## Target band gap of BiCl3 (single layer) and the corresponding biaxial strain in its plane

At what biaxial strain in its plane does BiCl3 (single layer) have a band gap of 3.509 eV, within 0.010 eV? This is determined by calculation, using PBE in GPAW 26.7.0. Before these calculations, all structures had been relaxed using PBEsol. For this study, calculations are possible at -2.4, -1.2, 0, +1.2 and +2.4 % and at no other setting.

The first run, at -1.2 %, gives 3.479 eV.

This is too low, and a single run does not show which way to go, so a second run was made at -2.4 %. It gives 3.510 eV. The value falls within tolerance, which concludes the search after two runs.